## Tuning the lattice parameter a of TaN (WC type) through the share of Ta replaced by Nb

The aim here is to find the share of Ta replaced by Nb at which TaN (WC type) has a lattice parameter a of 2.941 Å, to within 0.002 Å, using PBE in CP2K. Runs are only possible at the following settings: 0, 33.3, 66.7 and 100 %.

At 33.3 %, the starting point, the result is 2.951 Å. The result lies above the target. To learn which way to go, we add a run at 0 %, which gives 2.941 Å. Since this lies within the tolerance, no further runs are needed.